## The share of In replaced by Y at which In2O3 (R-3c) reaches a given band gap

Question: at which share of In replaced by Y does the band gap of In2O3 (R-3c) reach 2.616 eV, within 0.200 eV? Calculations with PBEsol in the unnamed code answer it. Only the following settings are available: 0, 25, 50, 75 and 100 %.

Start at 0 %. Result: 1.112 eV. The first run used a setting at one end of the range. Its result was too low. Only settings on one side remain. The next run uses 50 % and gives 2.664 eV. The value 2.664 eV at 50 % is within tolerance. The search ends after two runs.